The mean nearest-neighbour distance of Ti2Ta2NiRu5 (P4mm) should come to 2.6400 Å, within 0.0005 Å. The question is which strain along [100] under uniaxial stress achieves this, and PET-OMat-S calculations in UPET 0.3.1 settle it. Runs were possible at a fixed set of values, namely -3.6, -2.4, -1.2 and 0 %.

The search begins at 0 %, which gives 2.6469 Å. So far the value is too high. Physics tells us that stretching a crystal usually moves its atoms apart. That points the search toward -1.2 %. The run there gives 2.6430 Å. Following a straight line through the last two points leads to about -2.1 %. The nearest setting on offer is -2.4 %, and it yields 2.6402 Å. That counts as a match for 2.6400 Å. The search stops after three runs.